Sought: the biaxial strain in the (001) plane that gives NaFeAs (P4/nmm) a strain normal to the plane of -1.424 % ± 0.300 %. Method: PBEsol. Program: VASP 6.6.1. Calculations are available only at -2.4, -1.2, +1.2 and +2.4 %.

Run 1: +2.4 %, result -2.500 %. It is known that a crystal that is stretched in a plane usually gets thinner across it. As the value so far is too low, the search continued with -1.2 %. The result was 1.274 %. A straight line through the last two results puts the target near +1.4 %. At +1.2 %, the nearest setting available, the value is -1.254 %. This meets the target within the tolerance. No further runs were made.